The aim was to find the biaxial strain in the (0001) plane that brings the density of states near the Fermi level of Co3Pt2 (P-3m1) to 1.05 states/eV per atom, within 0.01 states/eV per atom. The calculations used PBEsol in SIESTA 5.4.2. The calculations are limited to -1.5, -0.75, 0, +0.75 and +1.5 %.

We started at 0 % and obtained 0.97 states/eV per atom. The value was too low, but one run cannot show the direction. We therefore ran a second calculation at −0.75 % and obtained 0.94 states/eV per atom. Drawing a straight line through the last two results gives about +2.00 % for the target. The closest setting available, +1.5 %, gave 1.05 states/eV per atom. This meets the tolerance. In total, the search required three runs.